The task is to find the biaxial strain in the (100) plane that gives YBiSeO2 (Cmcm) a band gap of 1.90 eV, to within 0.01 eV. The band gap is calculated with r2SCAN in the unnamed code. Only the settings -1.2, 0, +1.2 and +2.4 % can be computed.

Starting at +1.2 %, we obtain 1.84 eV. The first result is too low. A second run at -1.2 % is needed to see the trend, and it gives 1.97 eV.

The last two runs define a straight line. It meets the target at roughly +0.1 %, so the next run is at 0 %. The value is 1.90 eV. This meets the target of 1.90 eV within the tolerance. The search stops after three runs.

The table below lists all runs described above in the order in which they were made.

```
strain (%)  band gap (eV)
1.2                  1.84
-1.2                 1.97
0                    1.90
```